At which biaxial strain in the (001) plane does the mean nearest-neighbour distance of GaAs (zinc blende) come to 2.4540 Å, within 0.0020 Å? This is answered with calculations in LAMMPS, using bond-order. Calculations are available only at -2, -1, 0, +1 and +2 %.

The first run is at +1 %. It gives 2.4617 Å. At this point the value is too high. The relevant fact is that stretching a crystal usually moves its atoms apart. This points to 0 % as the next setting. The run gives 2.4526 Å.

The result falls inside the tolerance. The search is complete. By interpolation, the setting for exactly 2.4540 Å is about +0.15 %.